For ReSnSe4 (P-3m1), the pressure is varied until the volume per atom is within 0.05 Å³ of 22.17 Å³. All runs use rev-vdW-DF2 in VASP. No runs are provided outside the set 0, 0.5, 1, 1.5 and 2 GPa.

A first calculation at 0 GPa gives 23.22 Å³.

0.5 GPa is chosen next. The value so far is too high, and pressure lowers the volume per atom. The run with 0.5 GPa gives 22.92 Å³.

The value moved toward the target but did not reach it, so 1 GPa is tried next. It gives 22.65 Å³.

A linear estimate based on the last two runs gives 1.89 GPa. The closest available setting is 2 GPa. It yields 22.19 Å³.

The result matches 22.17 Å³ within the tolerance. The search ends after four runs.

The following table lists every run described above, in order of execution.

| pressure (GPa) | volume per atom (Å³) |
|---|---|
| 0 | 23.22 |
| 0.5 | 22.92 |
| 1 | 22.65 |
| 2 | 22.19 |